Of 11 crystals of two elements, one is sought whose refractive index comes to 2.212, within 0.050. Each candidate is calculated in turn with PBEsol in VASP 6.6.1. The geometries used here had been relaxed with PBE. The following table lists the minimum direct gap for every candidate, taken from earlier calculations.

```
candidate          minimum direct gap (eV)
PbCl2 (rutile)                        3.12
SiC (zinc blende)                     4.42
MgTe (wurtzite)                       2.26
BN (wurtzite)                         8.14
ZnS (P6_3mc)                          1.90
GaN (wurtzite)                        1.67
BeF2 (P3_121)                         8.33
MgF2 (rutile)                         6.64
GaN (NiAs type)                       1.35
PbI2 (rutile)                         2.11
ZnS (wurtzite)                        1.95
```

Earlier results for crystals of two elements show that those with a larger minimum direct gap mostly have a lower refractive index. This guides the choice among the candidates.

The search starts with MgF2, which gives 1.412.

The result is too low. A crystal with a smaller minimum direct gap follows, MgTe at 2.26 eV, and gives 2.359.

By a linear estimate, the target lies at a minimum direct gap of about 2.94 eV. The next candidate is PbCl2, nearest at 3.12 eV, with a result of 2.027.

No untried candidate has a minimum direct gap between 2.26 eV and 3.12 eV, the range in which the results and the search rule place the wanted crystal. The search therefore stops without a find. Of the crystals computed, MgTe came closest, at 2.359.